### Finding the thickness of a film with (010) faces at which KSb (P2_1/c) reaches a given mean nearest-neighbour distance

Question: which thickness of a film with (010) faces gives KSb (P2_1/c) a mean nearest-neighbour distance of 3.212 Å, to within 0.002 Å? Runs with UPET at the PET-OMat-S level settle it. Runs are available only at 7.1, 10.6, 14.2 and 17.7 Å.

The first run, at 10.6 Å, gives 3.198 Å.

Since the value is too low and one run leaves the direction open, we test 14.2 Å and get 3.211 Å.

That is within tolerance, so no further run is needed. The search took two runs.